Target minimum direct gap for AlSb (zinc blende): scan of biaxial strain in the (001) plane

The minimum direct gap of AlSb (zinc blende) is to reach 1.81 eV within 0.04 eV. The biaxial strain in the (001) plane needed is found by calculations with G0W0@LDA in ABINIT. The structures used had been relaxed with PBEsol. Of all settings, only 0, +1.5, +3 and +4.5 % can be used for runs.

The first run, at 0 %, gives 2.08 eV.

The first run used the extreme setting, and its value was too high, so only settings on one side remain. Next is +1.5 %, giving 1.84 eV. The search is complete after two runs, as this result lies within tolerance.